Using MACE with MACE-MPA-0, we calculate the elastic constant C12 of 10 crystals of space group I-4m2 that contain antimony, one at a time, until one reaches 97.3 GPa within 4.0 GPa.

Earlier calculations provide the following volumes per atom for the candidates.

```
candidate   volume per atom (Å³)
Al5SbAs4                  24.468
Ni3Pd3Sb2                 14.856
Ag3Pd3Sb2                 18.142
In3SbAs2                  31.839
Pd3Pt3Sb2                 17.026
AlGa2SbAs2                25.439
Ga2BSbAs2                 21.576
GaIn2Sb2P                 30.627
In3Sb2P                   32.637
Ga3Sb2As                  27.747
```

Among crystals of space group I-4m2 that contain antimony, a larger volume per atom has mostly gone with a lower elastic constant C12 in earlier results. We use this to pick candidates.

We start with Al5SbAs4, which gives 35.9 GPa. The result is below the target. Next is Pd3Pt3Sb2, with a smaller volume per atom of 17.026 Å³, giving 150.2 GPa. A straight line through the last two results puts the target at a volume per atom of about 20.470 Å³. The closest remaining candidate is Ga2BSbAs2 (21.576 Å³), which gives 35.0 GPa. By a linear estimate the target lies at a volume per atom of about 19.115 Å³. Ag3Pd3Sb2 (18.142 Å³) is the nearest candidate left and gives 96.6 GPa. This crystal fits the search, and no further candidates need to be checked.